## Volume per atom of BaAl4 (I4/mmm) as a function of strain along [001] under uniaxial stress

At what strain along [001] under uniaxial stress does the volume per atom of BaAl4 (I4/mmm) come to 22.84 Å³, within 0.01 Å³? Calculations with PBEsol in VASP 6.6.1 answer this. Values exist only at -1.5, -0.75, 0, +0.75 and +1.5 %, with no intermediate settings.

The first run, at 0 %, gives 22.91 Å³. The result is too high, and because stretching a crystal usually gives it more volume, the correction points toward −1.5 %. The run there gives 22.78 Å³. A linear estimate places the target at about −0.81 %. The run at the nearest setting, −0.75 %, yields 22.84 Å³. This meets the target within the tolerance and concludes the search.